Candidates: 10 crystals of space group Fm-3m. Target: a density of states near the Fermi level of 0.731 states/eV per atom, within 0.020 states/eV per atom. Method LAK, code VASP, one candidate per run.

Candidates and their mean nearest-neighbour distance, from prior calculations:

| candidate | mean nearest-neighbour distance (Å) |
|---|---|
| La2ScTiO6 | 2.159 |
| La2AlRuO6 | 2.069 |
| Si3Sn | 2.838 |
| Ta3Ru | 2.827 |
| Ta3Nb | 2.911 |
| Y6Al2N | 2.611 |
| Y6Al2O | 2.620 |
| Ni3Sn | 2.580 |
| NaNdZr2O6 | 2.245 |
| Sr2TiBiO6 | 2.180 |

The choice follows a trend seen in earlier results for crystals of space group Fm-3m: where the mean nearest-neighbour distance is larger, the density of states near the Fermi level is mostly higher.

For La2AlRuO6, the first candidate, the density of states near the Fermi level comes out as 0.337 states/eV per atom.

The value is below the target, so Y6Al2N comes next. Its mean nearest-neighbour distance, 2.611 Å, is larger, and its result is 0.877 states/eV per atom.

The value is above the target, so Ni3Sn comes next. Its mean nearest-neighbour distance, 2.580 Å, is smaller, and its result is 0.724 states/eV per atom.

This is the crystal sought, and the search ends.